Among 14 films with (110) faces, we look for one whose ionisation energy is 5.193 eV, to within 0.100 eV. Each candidate is calculated separately with r2SCAN, using VASP 6.6.1. All structures had first been relaxed with PBE, and the calculations were then done on those structures.

Before starting, it helps to recall the band gap of the candidates, known from earlier calculations:

```
candidate       crystal structure                   film  band gap (eV)
Ge6P2N4O3(110)                  –  9 Å, P at the surface            0.7
CdSiAs2(110)                I-42d                  8.5 Å            1.0
BaSe(110)               rock salt                 14.1 Å            2.1
TiNiSi(110)          half-Heusler                  3.9 Å            0.2
AlAs(110)             zinc blende                  4.1 Å            2.3
BN(110)                         –  9 Å, B at the surface            2.9
GeSiC2(110)                 I-42d       11.1 Å, H-capped            2.4
SnC(110)              zinc blende        9.0 Å, H-capped            2.0
CsRbClF(110)                 P4mm                  6.3 Å            5.4
Ga2SbP(110)                     –  9 Å, P at the surface            0.5
YIrC2(110)                   Amm2                  8.5 Å            0.4
CdPdO2(110)                  Pmna                  7.0 Å            0.6
Ba2YTaO6(110)               Fm-3m                 12.0 Å            2.9
SnO2(110)                   I-42d                  6.2 Å            2.1
```

To choose among the candidates, we use a trend seen in earlier results for films with (110) faces: those with a larger band gap mostly show a higher ionisation energy.

We start the search with Ga2SbP(110) and obtain 5.067 eV. The result is below the target. We therefore choose a candidate with a larger band gap, namely Ge6P2N4O3(110) at 0.7 eV, and obtain 5.742 eV. This is too high, so we turn to a crystal with a smaller band gap: CdPdO2(110), whose band gap is 0.6 eV. It gives 5.378 eV. At this point the search has found no crystal that fits. The wanted band gap should lie between 0.5 eV and 0.6 eV, as the results and the guiding rule indicate, and no candidate left to try lies in that range. Across three runs, the closest value was 5.067 eV, for Ga2SbP(110).